At what share of Zn replaced by Cd does the band gap of MgZn3O4 (Amm2) reach 1.689 eV, to within 0.050 eV? We answer this with SCAN calculations in VASP 6.6.1. Since calculations could be done at 0, 33.3, 66.7 and 100 % only, the question must be answered among these values.

We begin at 66.7 % and obtain 0.889 eV. We are below the target, but one result is not enough to fix the direction. A run at 100 % gives 0.657 eV. That moved us away from the target, so we go to the other side, to 33.3 %, and obtain 1.206 eV. The step helped but was too small, so we continue to 0 % and find 1.706 eV. Since this is within the tolerance of the target value, the search is complete after four runs. If we interpolate between the runs, we find that precisely 1.689 eV corresponds to about 1.1 %.